At which biaxial strain in the (001) plane does the density of YSe (rock salt) reach 6.03 g/cm³, within 0.02 g/cm³? Calculations with PBE in Quantum ESPRESSO can answer this. Runs were possible at a fixed set of settings only. These were -2, -1, 0, +1 and +2 %.

We start at 0 %. The result is 5.81 g/cm³.

It is known that stretching a crystal usually lowers its density. With the value too low, the search turns to -2 %. The result there is 6.03 g/cm³. The value is within the tolerance. No further runs are needed.